The task is to find the biaxial strain in the (0001) plane at which ScIn3O6 (R3) has a mean nearest-neighbour distance of 2.076 Å, to within 0.001 Å. The calculations use PET-MAD-S 1.6 in UPET. The calculations can be set up for the following settings and no others: -3, -2, -1 and 0 %.

A first run at 0 % returns 2.105 Å. It is known that stretching a crystal usually moves its atoms apart. The value so far is too high, so the next run uses −2 %, with a result of 2.084 Å. A straight line through the last two runs reaches the target at about −2.8 %. The nearest available setting is −3 %, which gives 2.076 Å. This meets the target of 2.076 Å within the tolerance, and the search stops.